The question addressed here is which strain along [11-20] under uniaxial stress brings the minimum direct gap of Ga2O3 (R-3c) to 4.513 eV, to within 0.010 eV, and it is answered by a series of HSE06@PBE calculations with GPAW 26.7.0. The structures used here were not relaxed in the present calculations but had previously been relaxed with PBEsol. Only the settings -2.4, -1.2, 0, +1.2 and +2.4 % are admissible in the runs, which means that the search proceeds over these values alone.

A first calculation at 0 % gives a value of 4.615 eV. This value is too high, and since a single run does not show which way to go, a second run is made at +2.4 %. It gives 4.395 eV. A straight line through the last two runs reaches the target at about +1.1 %. The nearest available setting is +1.2 %, and there the calculation gives 4.516 eV. That is close enough to the target, so the search stops at this point, having taken three runs.